The pressure at which Cs3Sb2Cl9 (P321) attains a chosen effective electron mass

Using VASP with LAK, we looked for the pressure at which Cs3Sb2Cl9 (P321) attains an effective electron mass of 0.54 mₑ, accepting results within 0.03 mₑ. All structures were taken from an earlier relaxation with PBEsol. Runs are available at 0, 2, 4, 6 and 8 GPa and at no other settings.

Beginning at 0 GPa, we find 0.93 mₑ.

Because the first run was already at a limit of the range and came out too high, the remaining choices all fall on one side. 2 GPa was next in line and produced 0.53 mₑ. The result falls within the tolerance, so this setting is the one we keep.